### Finding the pressure that gives CdSe (wurtzite) a chosen mean nearest-neighbour distance

Calculations in UPET with PET-MAD-S 1.6+D3(BJ) are used here. They should find the pressure at which CdSe (wurtzite) reaches a mean nearest-neighbour distance of 2.6153 Å, within 0.0010 Å. Each run must use one of the listed settings. These are 0, 0.5, 1 and 1.5 GPa.

At 0 GPa, the first run gives 2.6389 Å. Here the result is too high. It is known that pressure usually brings the atoms closer together. Following this, we try 1 GPa. It yields 2.6225 Å. Next comes a linear estimate. The last two runs point to about 1.44 GPa. At 1.5 GPa, the closest setting, the result is 2.6148 Å. That is close enough to 2.6153 Å. The search stops after three runs.